Finding the biaxial strain in the (001) plane that gives NbCoSn (half-Heusler) a target volume per atom

At which biaxial strain in the (001) plane does the volume per atom of NbCoSn (half-Heusler) reach 16.882 Å³, within 0.040 Å³? We answer this with PET-OMat-S+D3(BJ) calculations in UPET. The choice of setting is limited to -1.5, -0.75, 0, +0.75 and +1.5 %.

First run: 0 %, giving 17.241 Å³. The last result is too high, and stretching a crystal usually gives it more volume. The next setting is −1.5 %. It yields 16.886 Å³. This value is within the tolerance of the target. The search took two runs in total.